Screening crystals of four elements for a target formation energy

Calculations with SevenNet-l3i5 in SevenNet, done for one candidate at a time, are used to find which of 13 crystals of four elements has a formation energy of -2.51 eV/atom, within 0.10 eV/atom. Earlier calculations give the following values of volume per atom for the candidates.

| candidate | structure | volume per atom (Å³) |
|---|---|---|
| Zn6AlGa3O12 | Pm | 11.42 |
| HfTiVN3 | P3m1 | 9.92 |
| CdFeCoPb | P4mm | 16.98 |
| GeAs2Te2S2 | Imm2 | 28.04 |
| TiAl2W3C2 | P3m1 | 13.52 |
| Ba3Hf2TaO9 | P4/mmm | 14.60 |
| LuScAl2O6 | P2_1/c | 11.26 |
| SrTi2SnO6 | Amm2 | 12.77 |
| Mg2ZrTiO6 | Fm-3m | 12.65 |
| Cd6TeSe2S3 | P4/mmm | 23.32 |
| InCuAgSn | Pmn2_1 | 21.02 |
| Li2TaNbO6 | Fm-3m | 12.55 |
| La2ScAlO6 | C2/m | 12.34 |

Earlier results for crystals of four elements show that those with a larger volume per atom mostly also have a higher formation energy. This guides the choice of candidates.

First comes La2ScAlO6, whose formation energy comes out as -3.40 eV/atom. Too low. Moving to a larger volume per atom, the next choice is CdFeCoPb (16.98 Å³), which yields 0.46 eV/atom. From a linear estimate through the last two results, the target lies near a volume per atom of 13.41 Å³. The closest remaining candidate is TiAl2W3C2, at 13.52 Å³, which gives -0.26 eV/atom. Since the result is too high, the next candidate has a smaller volume per atom. Mg2ZrTiO6, with 12.65 Å³, gives -2.45 eV/atom. This is the crystal that was looked for, and the search ends here.